## Searching among crystals that contain oxygen for a given effective hole mass

Among 13 crystals that contain oxygen, one is sought whose effective hole mass equals 1.87 mₑ to within 0.05 mₑ. Candidates are calculated one by one with PBE in VASP. Earlier calculations give the band gap for every candidate. The values are as follows.

| candidate | structure | band gap (eV) |
|---|---|---|
| Ta2Cd2O7 | Fd-3m | 2.023 |
| RbLaZr2O6 | Amm2 | 3.195 |
| Zn4SiSnO8 | P2/m | 1.529 |
| CaZnCd2O4 | P3m1 | 0.624 |
| GaBiO3 | I4/mcm | 1.333 |
| Sr2TeO | R-3m | 1.083 |
| CsYSO | Pmm2 | 1.465 |
| LuScTa2O8 | Cm | 3.629 |
| MgTeO | R3 | 0.424 |
| HfGeO4 | Pmn2_1 | 1.855 |
| Zr3TiO8 | I-42m | 3.358 |
| Pb2Br2O | Cmmm | 1.117 |
| Si2Sn2SO7 | Cm | 0.799 |

Previous results for crystals that contain oxygen relate the two properties. Those with a larger band gap mostly have a larger effective hole mass, and this directs the choice. For the first candidate, Zn4SiSnO8, the calculated effective hole mass is 1.29 mₑ. The result falls short of the target. The next candidate should have a larger band gap, and HfGeO4, at 1.855 eV, is chosen. It yields 1.80 mₑ. Joining the last two results by a straight line gives a band gap of about 1.900 eV for the target. Ta2Cd2O7, whose band gap is 2.023 eV, is the nearest remaining choice and gives 1.84 mₑ. This crystal is the one sought, and the search ends.